Share of Na replaced by Ag required for a target bulk modulus in NaLiSe (half-Heusler)

The aim is to find the share of Na replaced by Ag at which the bulk modulus of NaLiSe (half-Heusler) reaches 46 GPa, within 1 GPa. This is determined from PBE calculations in GPAW. Results can be obtained for 0, 25, 50, 75 and 100 %, and for no setting in between or beyond.

The search begins at 75 %, which gives 41 GPa. Too low so far. To find out which way to go, a second run is made at 100 %, with the result 46 GPa. The value falls inside the tolerance, which ends the search.